For GaSe (P-6m2), the number of layers is sought at which its electron affinity comes to 3.74 eV, within 0.01 eV, by means of HSE06@PBE calculations performed with GPAW. Before these calculations were carried out, the crystal structures had been relaxed with a different method, PBE+D3(BJ). Calculations are available only at 1, 2, 3 and 4 layers, so the answer can be given only in terms of these settings.

A first calculation at 2 layers gives a value of 3.64 eV. Since the result is too low and the direction of change is not yet known, a second run is carried out at 4 layers, which yields 3.77 eV.

The results at 2 layers and 4 layers bracket the target, and the next run accordingly uses 3 layers, which lies between them. It yields 3.74 eV. This lies within the tolerance of the target, and the search therefore ends here.